### Value of the strain along [100] under uniaxial stress for a chosen volume per atom in Sc2AlIn3N6 (Pm)

Which strain along [100] under uniaxial stress gives Sc2AlIn3N6 (Pm) a volume per atom of 11.425 Å³, within 0.010 Å³? Runs with PBEsol in VASP settle the question. Calculations are available only at the following settings: -2, -1, 0, +1 and +2 %.

The search begins at +2 %, with a result of 11.568 Å³. Because stretching a crystal usually gives it more volume and the value so far is too high, 0 % is the setting to try next. It gives 11.451 Å³. The direction was right and the distance too short. At -1 %, the value is 11.394 Å³. No available setting meets the target of 11.425 Å³. The results for the neighbouring settings -1 % and 0 % bracket it, but neither lies within the tolerance. The closest is 0 %, with 11.451 Å³. A straight line between the two results reaches the target at about -0.5 %.